**Matching a target maximum zone-centre phonon frequency without LO shift within crystals of space group Cmmm**

We calculate the maximum zone-centre phonon frequency without LO shift of 13 crystals of space group Cmmm one by one with PET-MAD-S 1.6 in UPET until one reaches 803.9 cm⁻¹ within 30.0 cm⁻¹. Earlier calculations give the bulk modulus for each candidate, as the table lists.

| candidate | bulk modulus (GPa) |
|---|---|
| VGaO4 | 204.71 |
| BiSbO4 | 149.74 |
| WGeO4 | 264.85 |
| Al7Ir | 116.32 |
| K2YTe2F | 35.98 |
| Nb2V2CN3 | 281.20 |
| SiGeO4 | 267.34 |
| ZrSiO4 | 250.98 |
| WMoSi4 | 197.29 |
| Cd6Te5Se | 50.60 |
| NbMo5 | 167.16 |
| Li3SbTe4 | 35.57 |
| TiTa5C6 | 251.12 |

The search relies on earlier results for crystals of space group Cmmm, in which a higher bulk modulus mostly comes with a higher maximum zone-centre phonon frequency without LO shift.

The search begins with Cd6Te5Se. Its maximum zone-centre phonon frequency without LO shift is 139.9 cm⁻¹.

The result is too low, so we move to a crystal with a higher bulk modulus: WGeO4, with 264.85 GPa. It gives 789.7 cm⁻¹.

This is the crystal in question, and the search ends after two runs.